Goal: among 14 bismuth-doped crystals, one with a substitution energy of 6.610 eV, within 0.100 eV. Candidates run one by one with r2SCAN+rVV10 in the unnamed code. The table gives the distance to the site's neighbours of each candidate, taken from earlier calculations.

```
candidate	crystal structure	defect	mean distance to neighbours (Å)
Ga2Se3	I4_1md	Bi-doped, cell of 40 atoms	2.7089
PbO	P6_3mc	Bi-doped, cell of 32 atoms	2.1986
SnPb5Te4S2	Pm	Bi-doped, cell of 24 atoms	3.0764
Ge2SnSb2Te6	R3m	Bi-doped, cell of 33 atoms	3.0381
Ti	P6/mmm	Bi-doped, cell of 36 atoms	2.9299
GeSe2	I-42d	Bi-doped, cell of 48 atoms	2.7176
Ge3SnSe3S	Pm	Bi-doped, cell of 32 atoms	2.7799
MnAl2O4	spinel	Bi-doped, cell of 56 atoms	2.1979
Nb3Sn	Pm-3n	Bi-doped, cell of 32 atoms	2.9893
ThGeSe	I4/mmm	Bi-doped, cell of 30 atoms	3.1009
Ge7SnSe8	Cm	Bi-doped, cell of 32 atoms	2.7802
InGe2SbTe5	P3m1	Bi-doped, cell of 36 atoms	3.1015
In2Si2O7	C2/m	Bi-doped, cell of 33 atoms	2.3656
ZnS	R3m	Bi-doped, cell of 30 atoms	2.7709
```

In earlier results for bismuth-doped crystals, the substitution energy is mostly lower when the distance to the site's neighbours is larger. This is used to pick candidates.

Beginning with Bi-doped ZnS, the result is 3.422 eV.

The value lies below the target, and a candidate with a smaller distance to the site's neighbours is taken: Bi-doped MnAl2O4 (2.1979 Å), which gives 6.556 eV.

This crystal lies within tolerance of the target, and the search is complete.